### The maximum zone-centre phonon frequency without LO shift of crystals that contain strontium and the choice of a candidate

One at a time, candidates from 16 crystals that contain strontium are calculated with MACE-MPA-0 in MACE 0.3.16 until one shows a maximum zone-centre phonon frequency without LO shift of 225.38 cm⁻¹, within 20.00 cm⁻¹. Previous calculations provide the bulk modulus for all candidates.

\begin{tabular}{lr}
\hline
candidate & bulk modulus (GPa) \\
\hline
BaSr2Sn3O9 (Cmmm) & 136.7 \\
BaSrTiNbO6 (Pmmm) & 161.5 \\
SrLaGa8 (C2/m) & 47.8 \\
SrMnSn2 (I4/mmm) & 33.8 \\
Sr2HfTiO6 (P4mm) & 135.3 \\
Sr2MnAlO5F (Pmmm) & 132.3 \\
Sr2TiIrS6 (I4/m) & 79.6 \\
BaSrGa2As2 (Pm) & 43.5 \\
SrCaPt3O8 (R3m) & 112.3 \\
Sr2WO4 (I4/mmm) & 120.2 \\
Sr2CaSe3 (P-3m1) & 44.8 \\
SrPt3O6 (Cmmm) & 165.9 \\
BaSrGe2O6 (P4/mmm) & 158.3 \\
SrZrAg2Sn2 (R3m) & 64.2 \\
Ba2SrSn3O9 (P-3m1) & 134.6 \\
Sr3Ti2NbO9 (P4/mmm) & 172.1 \\
\hline
\end{tabular}

The choice of candidates rests on earlier results for crystals that contain strontium: in these, a higher bulk modulus usually comes with a higher maximum zone-centre phonon frequency without LO shift.

SrPt3O6 is taken first, with a result of 592.87 cm⁻¹. The result is too high. The next candidate therefore has a lower bulk modulus: Sr2TiIrS6, at 79.6 GPa, which gives 386.67 cm⁻¹. Too high a result calls for a lower bulk modulus. The choice falls on BaSrGa2As2, whose bulk modulus is 43.5 GPa, and it gives 178.24 cm⁻¹. By a linear estimate, a bulk modulus of about 51.7 GPa should meet the target. Among the remaining crystals, SrLaGa8 lies nearest with 47.8 GPa. Its result is 219.11 cm⁻¹. It is thus the crystal that was looked for.